# Determination of the biaxial strain in the (100) plane at which W2MoSi6 (C222) reaches a specified volume per atom

This entry records the search for the biaxial strain in the (100) plane at which the volume per atom of W2MoSi6 (C222) reaches 13.530 Å³, within 0.050 Å³. Each run is a PBEsol calculation performed in VASP. Calculations are available only at the following settings: -2.4, -1.2, 0, +1.2 and +2.4 %.

Starting at -1.2 %, the value obtained is 13.059 Å³.

So far the result is too low. It is known that stretching a crystal usually gives it more volume. The search therefore moves to +1.2 %, which yields 13.539 Å³.

This value meets the target of 13.530 Å³ within the tolerance, which concludes the search.